# Value of the share of S replaced by Se for a chosen volume per atom in PbS (rock salt)

Which share of S replaced by Se gives PbS (rock salt) a volume per atom of 27.7 Å³, within 0.1 Å³? Runs with PBEsol in Quantum ESPRESSO settle the question. Calculations are available only at the following settings: 0, 25, 50, 75 and 100 %.

At 50 %, the first run yields 27.1 Å³. A second run is needed to find the direction, since the value is too low. At 75 % it gives 27.7 Å³. The target of 27.7 Å³ is thus met within the tolerance, and the search stops here.